For Si4SnC5 (P3m1), we search for the strain along [1-100] under uniaxial stress that yields a minimum direct gap of 2.147 eV within 0.008 eV, running PBE calculations in VASP. Only the settings -3, -2, -1 and 0 % enter the calculations, so the answer must come from among them.

The search starts at 0 %, where the result is 2.316 eV. With the first run at the edge of the range and its value too high, every remaining candidate lies on one side. The search turns to -2 % and obtains 2.214 eV. Drawing a straight line through the two latest results puts the target near -3.3 %. At -3 %, the closest setting on offer, the result is 2.151 eV. The value now falls within the tolerance, which ends the search after three runs.

The following table collects each run in turn, from first to last.

```
strain (%)  minimum direct gap (eV)
0                             2.316
-2                            2.214
-3                            2.151
```